## Screening crystals of space group P4_2/mnm by lattice parameter a

Calculations with CHGNet 0.3.0 in the chgnet package search 10 crystals of space group P4_2/mnm for a lattice parameter a of 4.78 Å, within 0.04 Å, one candidate at a time.

The following table gives the known mean atomic mass of all candidates.

| candidate | mean atomic mass (u) |
|---|---|
| Li2MnF6 | 20.3 |
| Al2MoO6 | 27.3 |
| SiO2 | 20.0 |
| Ga2MoO6 | 36.8 |
| CdO | 64.2 |
| ZrO2 | 41.1 |
| ZnO | 40.7 |
| MgTa2O6 | 53.6 |
| SnO2 | 50.2 |
| MoO2 | 42.6 |

Earlier results for crystals of space group P4_2/mnm show that those with a higher mean atomic mass mostly have a larger lattice parameter a, and this guides the choice of the next candidate. A calculation for CdO, the first candidate, yields 6.18 Å. The value lies above the target, and Al2MoO6, with a lower mean atomic mass of 27.3 u, comes next. The calculation yields 4.53 Å. A linear estimate calls for a mean atomic mass of about 32.9 u. The nearest candidate still untried is Ga2MoO6, at 36.8 u, and its result is 4.64 Å. The linear estimate from the two latest results points to a mean atomic mass near 48.9 u. The closest remaining candidate is SnO2, at 50.2 u, which yields 4.83 Å. The last two results, joined by a straight line, reach the target at a mean atomic mass of about 46.7 u. Next comes MoO2, the closest left at 42.6 u, which gives 4.76 Å. This crystal fits the target of 4.78 Å, and the search concludes after five runs in total.